The lattice parameter c of ZrTi5 (P-6m2) is to be brought to 13.795 Å, within 0.030 Å, by varying the pressure. Each run is a PBEsol calculation in VASP. Runs are possible only at the following settings: 0, 5, 10 and 20 GPa.

The first run, at 5 GPa, gives 13.932 Å.

20 GPa is chosen next, because the value is too high and pressure usually shortens the lattice parameters. It gives 13.533 Å.

Drawing a straight line through the last two results puts the target near 10.2 GPa. The run at 10 GPa, the nearest setting, gives 13.780 Å.

The result is close enough to 13.795 Å, and the search is complete after three runs.